This search concerns 11 crystals of space group Imma that contain oxygen, of which one with a volume per atom within 0.20 Å³ of 12.12 Å³ is to be found. Each candidate is evaluated separately in MACE 0.3.16 with MACE-MPA-0.

The table below lists the candidates together with their mean atomic mass, which is available beforehand.

| candidate | mean atomic mass (u) |
|---|---|
| MgAlGaO4 | 26 |
| In2CdO4 | 58 |
| HfSnO4 | 60 |
| MgSn2O4 | 47 |
| CuAgO4 | 39 |
| SrTiO3 | 37 |
| ZnAlInO4 | 39 |
| MgCoGeO4 | 31 |
| Li2NbMnO4 | 28 |
| Mg2SnO4 | 33 |
| AlInCdO4 | 45 |

For crystals of space group Imma that contain oxygen, earlier results indicate that the volume per atom is mostly larger where the mean atomic mass is higher. The candidates are chosen on this basis. Starting with HfSnO4, a value of 15.78 Å³ was obtained. To bring the value down, the search moved to a lower mean atomic mass: SrTiO3, with 37 u, gave 12.25 Å³. This crystal reproduces 12.12 Å³ within the tolerance and is therefore the one that was looked for.